The biaxial strain in the (001) plane at which TiTa5Si3C3 (Cm) reaches a given mean nearest-neighbour distance

To find the biaxial strain in the (001) plane at which TiTa5Si3C3 (Cm) has a mean nearest-neighbour distance of 2.2319 Å (within 0.0006 Å), calculations were run with PET-OMAD-S using UPET. The data set contains runs for -2.25, -1.5, -0.75 and 0 %, and for no other settings.

At 0 %, the first calculation gives 2.2371 Å. Because stretching a crystal usually moves its atoms apart, a value that is too high tells us which side to search next. The next setting is -1.5 %, with a result of 2.2278 Å. Drawing a straight line through the last two results puts the target near -0.84 %. The closest setting that can be used is -0.75 %, and it gives 2.2320 Å. The result is within the tolerance, so the search stops here.

Below, the runs described in this section are gathered in one table, kept in the order in which they were made.

```
strain (%)  mean nearest-neighbour distance (Å)
0                                        2.2371
-1.5                                     2.2278
-0.75                                    2.2320
```